### Screening sulfur vacancies by defect formation energy

The goal here is to find, among 11 sulfur vacancies, a crystal with a defect formation energy of 3.67 eV, within 0.08 eV. Each candidate is calculated separately with PBE+D3(BJ) in the unnamed code. From earlier calculations, the candidates have the following values of maximum shift of a host atom.

| candidate | crystal structure | defect | max. shift of a host atom (Å) |
|---|---|---|---|
| HfNbS4 | P-3m1 | S vacancy (next to 3 Nb), cell of 23 atoms | 0.361 |
| NbSeS | P6_3mc | S vacancy, cell of 23 atoms | 0.363 |
| V2TeSeS2 | P3m1 | S vacancy (site 3 of 4), cell of 35 atoms | 2.443 |
| SnS2 | P6_3mc | S vacancy (site 1 of 2), cell of 23 atoms | 0.671 |
| V2W2Te3S5 | Cm | S vacancy (site 2 of 5), cell of 23 atoms | 0.165 |
| NbWTeS3 | P3m1 | S vacancy (site 2 of 3), cell of 23 atoms | 0.038 |
| TaMoSeS3 | P3m1 | S vacancy (site 2 of 3), cell of 23 atoms | 0.049 |
| NbWSe2S2 | P3m1 | S vacancy (next to 3 W), cell of 23 atoms | 0.041 |
| GeSeS | P2/m | S vacancy, cell of 23 atoms | 0.271 |
| TaMoSe2S2 | P-6m2 | S vacancy, cell of 23 atoms | 0.378 |
| TiReMo2S8 | Pmm2 | S vacancy (next to 1 Mo and 2 Ti), cell of 23 atoms | 0.328 |

In earlier results for sulfur vacancies, the maximum shift of a host atom and the defect formation energy mostly move in opposite directions, so a larger maximum shift of a host atom points to a lower defect formation energy. This guides the choice. First, we calculate the S vacancy in TaMoSe2S2. The result is 3.23 eV. Too low. The next choice is the S vacancy in NbWSe2S2, with a smaller maximum shift of a host atom of 0.041 Å, and it yields 3.93 eV. From a linear estimate, a maximum shift of a host atom of about 0.166 Å should hit the target. Of the remaining crystals, the S vacancy in V2W2Te3S5 is closest at 0.165 Å, and its result is 3.64 eV. That is close enough to 3.67 eV, and the search among the crystals is complete.